Target: a volume per atom of 16.3 Å³, within 0.4 Å³, among 10 crystals of space group C2/m that contain sulfur. Candidates are run one by one with MACE-MPA-0 in MACE. The mean atomic mass of each candidate is already known:

| candidate | mean atomic mass (u) |
|---|---|
| Cs8TeSeS2 | 111.2 |
| TiPt2SnS8 | 67.8 |
| MnPb2S3 | 94.3 |
| Mn5CdS6 | 48.3 |
| Sr2SO5 | 35.9 |
| Zn2SeS | 60.4 |
| ZnTl2SiS4 | 78.8 |
| MnFeS2O8 | 25.2 |
| Ti2NiS4 | 40.4 |
| Sr4ScNbS8 | 53.2 |

Guide for crystals of space group C2/m that contain sulfur, from earlier results: a higher mean atomic mass mostly comes with a larger volume per atom.

First: ZnTl2SiS4, with a volume per atom of 23.0 Å³. Too high. Next comes Zn2SeS, with a lower mean atomic mass of 60.4 u, giving 17.9 Å³. A straight line through the last two results puts the target at a mean atomic mass of about 54.6 u. Of those left, Sr4ScNbS8 comes nearest (53.2 u) and gives 25.8 Å³. For Sr4ScNbS8, the result moved away from the target. Mean atomic mass does not tell the whole story, so the search continues. As the value is too high, the next candidate should have a lower mean atomic mass. For MnFeS2O8, with 25.2 u, the calculation gives 12.8 Å³. A linear estimate gives a mean atomic mass of about 32.7 u. The closest remaining candidate is Sr2SO5, at 35.9 u, with 16.2 Å³. The match to 16.3 Å³ identifies this crystal as the one sought. Five runs were made in all.